Worked exercise: setting the maximum atomic spin moment of Cr2HF (P-4m2) through the pressure

For Cr2HF (P-4m2), the question was which pressure would bring the maximum atomic spin moment to 1.36 μB, within 0.01 μB. Runs with PBEsol in Quantum ESPRESSO were made to settle it. Before these calculations, the crystal structures had been relaxed with PBE. Only 0, 1.5, 3 and 6 GPa were open to calculation, so the answer had to be chosen from among these values.

The first run, at 0 GPa, gave 1.93 μB. With the first run at the end of the available range and its result too high, every remaining candidate lay on one side. We took 1.5 GPa next and obtained 1.84 μB. The direction was right, though the step was too small. A run at 6 GPa, further along, gave 1.34 μB. The results at 1.5 GPa and 6 GPa enclosed the target, so 3 GPa was chosen next. This gave 1.40 μB. The settings 3 GPa and 6 GPa were neighbours, and the target of 1.36 μB lay between their results. Neither result fell within the tolerance, so the search ended without a match. The closer of the two was 6 GPa, with 1.34 μB. A straight line between the two results reached the target at about 5.0 GPa.